### Locating a chosen density of states near the Fermi level within crystals of space group R-3m

To find which of 13 crystals of space group R-3m has a density of states near the Fermi level of 0.274 states/eV per atom within 0.020 states/eV per atom, I calculated the candidates one by one with PBEsol+SOC in VASP. All calculations used structures that had previously been relaxed with r2SCAN. Each candidate's mean atomic mass is known in advance, as shown in the table below.

<table>
<tr><th>candidate</th><th>mean atomic mass (u)</th></tr>
<tr><td>CoPdO2</td><td>49.34</td></tr>
<tr><td>NiPdO2</td><td>49.28</td></tr>
<tr><td>Si3Ge</td><td>39.22</td></tr>
<tr><td>MgSn2Sb2</td><td>101.05</td></tr>
<tr><td>Zr3C2</td><td>59.54</td></tr>
<tr><td>InAg</td><td>111.34</td></tr>
<tr><td>MgSn2P2</td><td>64.73</td></tr>
<tr><td>NiAuO2</td><td>71.92</td></tr>
<tr><td>Bi</td><td>208.98</td></tr>
<tr><td>BaCoF6</td><td>38.78</td></tr>
<tr><td>CaCoF6</td><td>26.62</td></tr>
<tr><td>Ta3C2</td><td>113.37</td></tr>
<tr><td>SiSn</td><td>73.40</td></tr>
</table>

To choose among the candidates, I relied on earlier results for crystals of space group R-3m: in these, the density of states near the Fermi level is mostly lower where the mean atomic mass is higher.

1. Starting with Si3Ge, I obtain 0.451 states/eV per atom.
2. Because this is too high, I picked SiSn next, with a higher mean atomic mass (73.40 u). The calculation yields 0.234 states/eV per atom.
3. A linear estimate from the last two points gives a mean atomic mass of about 67.10 u, so I chose MgSn2P2, whose mean atomic mass of 64.73 u is the nearest among the remaining candidates. This gives 0.276 states/eV per atom.

This crystal is therefore the one I was looking for.